Calculations with PW91 in Quantum ESPRESSO are used to find which of 16 crystals of two elements has a density of 3.29 g/cm³. Candidates are taken one by one, and a deviation of up to 0.40 g/cm³ is accepted. The candidates and their known mean atomic masses are as follows.

```
candidate    structure  mean atomic mass (u)
AlRu         CsCl type                    64
AlSb          wurtzite                    74
AlN        zinc blende                    20
AuPt         CsCl type                   196
CoSi2         fluorite                    38
ZrN          rock salt                    53
GeO2          P4_2/mnm                    35
TiSi              Cmmm                    38
Ta3Si            Pm-3n                   143
CdTe          wurtzite                   120
HfO2          P4_2/mnm                    70
BN         zinc blende                    12
AuPd4             R-3m                   125
CuBi         NiAs type                   136
BAs           wurtzite                    43
YSe          rock salt                    84
```

The search relies on a trend seen in earlier results for crystals of two elements. Those with a higher mean atomic mass mostly have a higher density.

First comes Ta3Si, with a density of 14.09 g/cm³. Too high. The search moves to a lower mean atomic mass and takes AlN (20 u). Its result is 3.19 g/cm³. This crystal is the one that was looked for, and the search ends after two runs.